## A target electron affinity among films with (11-20) faces

This search goes through 14 films with (11-20) faces for an electron affinity of 4.328 eV, within 0.050 eV. PBEsol calculations in GPAW 26.7.0 with local orbitals treat one candidate at a time. All geometries come from an earlier relaxation with PBE.

From earlier calculations, the band gap is known for every candidate:

| candidate | crystal structure | film | band gap (eV) |
|---|---|---|---|
| Al2SbAs(11-20) | P3m1 | 4.2 Å | 1.7 |
| Al5Ga3In2N10(11-20) | – | 8 Å, In at the surface | 1.3 |
| GaInSb2(11-20) | P3m1 | 6.8 Å | 0.6 |
| Pb3TeSeS(11-20) | P3m1 | 4.4 Å | 1.6 |
| AlGa2As2P(11-20) | P3m1 | 4.0 Å | 1.9 |
| Sc2Al5Ga3N10(11-20) | – | 8 Å, Sc at the surface | 2.3 |
| GeSn3C2(11-20) | P3m1 | 3.8 Å | 0.6 |
| Al5Ga3B2N10(11-20) | – | 8 Å, B at the surface | 2.1 |
| MgCd2Te2Se(11-20) | P3m1 | 4.5 Å | 2.3 |
| GaAlN2(11-20) | – | 8 Å, Ga at the surface | 2.0 |
| TlBiSe2(11-20) | R-3m | 4.3 Å | 1.6 |
| SrZn2Sb2(11-20) | P-3m1 | 9.1 Å | 0.8 |
| MnCdS2(11-20) | R3m | 8.2 Å | 0.5 |
| InN(11-20) | wurtzite | 3.6 Å | 1.2 |

For films with (11-20) faces, earlier results link a larger band gap to a smaller electron affinity in most cases, which helps pick the next candidate.

Starting with AlGa2As2P(11-20) gives 3.583 eV.

The last result is too low. A smaller band gap points to InN(11-20) (1.2 eV), which gives 4.346 eV.

This is the crystal that was looked for, so the search ends.